Finding the biaxial strain in the (001) plane that gives ZnTe (zinc blende) the band gap we want

We want the biaxial strain in the (001) plane at which the band gap of ZnTe (zinc blende) reaches 2.30 eV, within 0.01 eV, and we find it with HSE06 calculations in VASP. We take the crystal structures as relaxed beforehand with PBEsol, and compute everything here on top of them. The settings we can actually compute are -1.5, 0, +1.5 and +3 %, and that is the full list.

We start at 0 % and get 2.28 eV. We need a higher value but can't tell the direction from one run, so we check +1.5 %. It gives 2.13 eV. The last step takes us further off, so we switch sides and run -1.5 %. It gives 2.30 eV. That is within the tolerance, so we stop here after three runs.